## Searching films with (0001) faces for a given surface energy

Calculations with PBE+D3(BJ) in CP2K are run on 9 films with (0001) faces in turn. The aim is a surface energy of 1.74 J/m². The tolerance is 0.07 J/m².

The following table lists the mean nearest-neighbour distance of each candidate. These values come from earlier calculations.

| candidate | crystal structure | film | mean nearest-neighbour distance (Å) |
|---|---|---|---|
| In2O3(0001) | R-3c | 9.8 Å | 2.107 |
| BaSn3(0001) | P6_3/mmc | 5.4 Å | 3.265 |
| Te(0001) | P3_121 | 11.9 Å | 3.090 |
| AlGaO3(0001) | R-3 | 8.8 Å | 1.870 |
| SiO2(0001) | P3_221 | 9.1 Å | 1.596 |
| Ge3N4(0001) | P6_3/m | 4.7 Å | 1.806 |
| SnO2(0001) | P3_121 | 10.4 Å | 1.965 |
| Si3N4(0001) | P6_3/m | 5.9 Å | 1.665 |
| GeO2(0001) | P3_221 | 5.7 Å | 1.715 |

For films with (0001) faces, earlier results show a trend. Where the mean nearest-neighbour distance is larger, the surface energy is mostly lower. The choice of candidates follows this trend. The first calculation is for Si3N4(0001). The surface energy is 2.97 J/m². The result lies above the target. The search moves to a larger mean nearest-neighbour distance. The next candidate is In2O3(0001), with 2.107 Å. It yields 1.34 J/m². A linear estimate from the last two results points to a mean nearest-neighbour distance of about 1.999 Å. The closest remaining candidate is SnO2(0001), with 1.965 Å. Its result is 0.96 J/m². For SnO2(0001), the value went the wrong way. The mean nearest-neighbour distance alone does not determine the result. The search goes on. Since the value is too low, the next crystal needs a smaller mean nearest-neighbour distance. GeO2(0001) has a mean nearest-neighbour distance of 1.715 Å. Its calculated value is 1.73 J/m². The sought crystal has been found. No further candidates are checked.